Question: what strain along [001] under uniaxial stress gives InSb (zinc blende) a uniaxial stress of -0.626 GPa, within 0.070 GPa? The runs below use optB88-vdW as implemented in SIESTA. Available settings: -2, -1, +1 and +2 %. Calculations at other settings are not possible.

Run one, at -1 %: -0.313 GPa. So far the result is too high. Because more stretching needs more tensile stress, the next run used -2 %. It gives -0.627 GPa. That is within the tolerance, so the search ends here.